This section determines the pressure at which Hf3TiO8 (P2/m) attains a lattice parameter b of 3.150 Å, within 0.001 Å, using r2SCAN calculations carried out in VASP 6.6.1. Calculations are available at 0, 1.5, 3 and 6 GPa and at no other settings.

At 0 GPa, the starting point, the result is 3.157 Å. The value so far is too high. Since pressure usually shortens the lattice parameters, the next setting is 3 GPa, which gives 3.148 Å. The target lies between the results at 0 GPa and 3 GPa, so the next run is at 1.5 GPa, between the two. It gives 3.153 Å. For the target of 3.150 Å, the search ends without a match. The adjacent settings 1.5 GPa and 3 GPa fall on either side of it, neither within the tolerance. Closest is 3 GPa, at 3.148 Å, and a straight line between the two results meets the target near 2.4 GPa.